Using the pressure to reach a given mean nearest-neighbour distance for ZrHfGe2O8 (I-4)

Using GPAW 26.7.0 with PBE, we search for the pressure at which the mean nearest-neighbour distance of ZrHfGe2O8 (I-4) equals 1.8528 Å within 0.0009 Å. The set of available settings is limited to 0, 2.5, 5 and 10 GPa.

The first run, at 2.5 GPa, gives 1.8572 Å. Our value is too high. It is known that pressure usually brings the atoms closer together, so the search continues with 5 GPa. This gives 1.8528 Å. The target of 1.8528 Å is met within the tolerance, and the search ends here.